Screening crystals of space group P-6m2 that contain tellurium for volume per atom

To find which of 15 crystals of space group P-6m2 that contain tellurium has a volume per atom of 11.96 Å³ within 0.70 Å³, candidates are calculated singly with PBE in VASP. The mean atomic mass is already known for each candidate:

| candidate | mean atomic mass (u) |
|---|---|
| Be7Te | 23.84 |
| Mg5Te2 | 53.82 |
| Sc3Te2 | 78.01 |
| Nb3MoTe8 | 116.29 |
| Nb2Te | 104.47 |
| RbNbTe2 | 108.39 |
| Ga6GeTe | 77.32 |
| PbTe | 167.40 |
| Be3Te | 38.66 |
| NbMoTe4 | 116.54 |
| HoTeI | 139.81 |
| Au2TeS3 | 102.95 |
| MgZn2TeSe2 | 73.43 |
| Bi2Te3 | 160.15 |
| GaSbTeSe2 | 95.41 |

For crystals of space group P-6m2 that contain tellurium, earlier results link the mean atomic mass to the volume per atom: where the mean atomic mass is higher, the volume per atom is mostly larger. The choice of candidates follows this.

The first candidate is Mg5Te2, with a volume per atom of 29.66 Å³.

This is too high, so a crystal with a lower mean atomic mass is next: Be7Te, at 23.84 u. It gives 11.48 Å³.

This is the crystal sought. The search took two runs.